Our goal is a density of 3.9 g/cm³, within 0.2 g/cm³, among 8 crystals of the NiAs type. We compute the density of one candidate after another with PBE+D3 in CP2K 2026.2. We already know the mean atomic mass of every candidate, as the table shows.

| candidate | mean atomic mass (u) |
|---|---|
| LaAs | 106.9 |
| InTe | 121.2 |
| CuBi | 136.3 |
| LuS | 103.5 |
| GaN | 41.9 |
| SiC | 20.0 |
| BP | 20.9 |
| NaSb | 72.4 |

Among crystals of the NiAs type, a higher mean atomic mass mostly goes with a higher density, according to earlier results. This guides our next pick.

For GaN, our first candidate, the density is 7.0 g/cm³. The value is too high. Next comes SiC, whose mean atomic mass of 20.0 u is lower, and it gives 4.0 g/cm³. With this crystal the search is complete after two runs, since it is the one we are looking for.